HgCdTe2 (P3m1): determination of the pressure that yields a target lattice parameter a

The target is a lattice parameter a of 4.6154 Å for HgCdTe2 (P3m1), with an accepted deviation of 0.0070 Å. The required pressure is found from a series of PW91 calculations in SIESTA 5.4.2. Runs are possible at the following settings only: 0, 1, 2 and 4 GPa.

The initial setting is 0 GPa, for which the calculation gives 4.6923 Å.

The next setting is 2 GPa, since the value so far is too high and pressure usually shortens the lattice parameters. The run with 2 GPa returns 4.6161 Å. This is within the tolerance around the target of 4.6154 Å, and the search is ended after two runs.